For Pb2CBr2O3 (P4/mbm), we look for the pressure that gives an effective hole mass of 0.75 mₑ within 0.01 mₑ. The effective hole mass is calculated with PBEsol, using VASP 6.6.1. The available settings are 0, 2.5, 5 and 7.5 GPa. Values between them cannot be run.

The first run, at 7.5 GPa, gives 0.64 mₑ.

The result of the first run, made at the edge of the range of settings, was below the target. This leaves settings on one side only. Of these, 5 GPa is run next, with the result 0.69 mₑ.

A straight line through the last two runs reaches the target at about 2.0 GPa. The nearest available setting is 2.5 GPa, and it gives 0.75 mₑ.

This result is within the tolerance, and the search ends after three runs.

Here are all the runs from the steps above, in the order in which they were made.

| pressure (GPa) | hole mass (mₑ) |
|---|---|
| 7.5 | 0.64 |
| 5 | 0.69 |
| 2.5 | 0.75 |